Here the maximum zone-centre phonon frequency without LO shift of MgTa2O6 (P4_2/mnm) should come out at 898 cm⁻¹, within 3 cm⁻¹. The unknown is the pressure. We search for it with PBEsol runs in VASP. Calculations can be run at 0, 4, 8, 12 and 16 GPa, and at no other setting.

We start at 16 GPa. The result is 945 cm⁻¹. Starting at an extreme setting gave a value that was too high. Only one direction is now open. The next run uses 12 GPa and returns 930 cm⁻¹. From the last two runs, a linear estimate gives roughly 3.5 GPa. The closest setting we can use is 4 GPa. There the value is 897 cm⁻¹. This meets the target of 898 cm⁻¹. We stop here.